Target maximum atomic spin moment of CoAgMo6 (Pm-3): search over the biaxial strain in the (001) plane

The biaxial strain in the (001) plane is varied until the maximum atomic spin moment of CoAgMo6 (Pm-3) lies within 0.01 μB of 0.80 μB. The maximum atomic spin moment is obtained with PBEsol in VASP. Only the settings -0.8, 0, +0.8 and +1.6 % are available for calculation.

A first calculation at -0.8 % gives 0.65 μB. A value that is too low at the end of the range leaves only one direction open. This was the case for the first run. The next run used 0 %. The calculation gave 0.73 μB. Drawing a straight line through the last two runs gives about +0.70 %. At +0.8 %, the nearest available setting, the result is 0.80 μB. This result matches the target of 0.80 μB within the tolerance. The search ends here, after three runs.